In this part I wanted to find out at which thickness of a hydrogen-capped film with (001) faces the minimum direct gap of Ge (P4_32_12) reaches 3.56 eV, within 0.08 eV. To answer this I ran calculations with HSE06@PBE in GPAW. Before these calculations, I had relaxed the crystal structures with PBE. I could only run the calculations at 3.6, 5.3, 7.1 and 8.9 Å.

I began with a run at 7.1 Å, which gave 2.08 eV. With the value too low and only one point so far, I needed a second run to see the trend. At 5.3 Å I got 2.58 eV. That step was in the right direction, though not large enough, so I kept going to 3.6 Å. There I got 3.54 eV. The result is within the tolerance, which ended the search after three runs.